To settle which pressure yields a band gap of 2.05 eV for Al2TeSe4 (I4/m), within 0.01 eV, a series of DD-PBE0 calculations was run in VASP 6.6.1. All values refer to crystal structures that were relaxed beforehand with r2SCAN. Runs are available at 0, 0.5, 1 and 1.5 GPa and at no other settings.

The first run, at 0 GPa, gives 2.13 eV. The search began at the edge of the range, where the result turned out too high. That narrowed the options to settings on one side only, and the following run, with 1 GPa, gives 2.07 eV.

A linear estimate from the last two runs points to roughly 1.33 GPa, so the next run uses the nearest available setting, 1.5 GPa, and yields 2.05 eV. This is within the tolerance of the target value, so no further runs are needed.